### Picking a candidate from crystals of space group R3m by maximum zone-centre phonon frequency without LO shift

This memo tracks a search through 12 crystals of space group R3m for a maximum zone-centre phonon frequency without LO shift of 226 cm⁻¹, within 20 cm⁻¹. Each candidate is run separately with SevenNet-l3i5+D3(BJ) in SevenNet.

We already have the volume per atom of every candidate from earlier calculations. The table sums it up.

```
candidate    volume per atom (Å³)
Ti2Si3C5                   11.184
Cs2HfI3Cl3                 38.857
Sb2Te2S                    28.054
In2O3                      13.759
GaInSe2                    26.908
ZnSnSe2                    26.803
Mg2PCl                     23.879
Zn3AlGaO6                  10.996
BaSrSO                     23.891
MgScGaO4                   11.362
MgZnSe2                    24.293
SnSb2Te2Se2                28.664
```

For crystals of space group R3m, earlier results point to a trend: as the volume per atom goes up, the maximum zone-centre phonon frequency without LO shift mostly goes down. So a larger volume per atom suggests a lower maximum zone-centre phonon frequency without LO shift, and we pick accordingly.

Starting with MgScGaO4, we get a maximum zone-centre phonon frequency without LO shift of 647 cm⁻¹. Too high. Next is Sb2Te2S, whose volume per atom is larger at 28.054 Å³, and it gives 225 cm⁻¹. The search ends here after two runs: Sb2Te2S gives 225 cm⁻¹, within tolerance of the target of 226 cm⁻¹.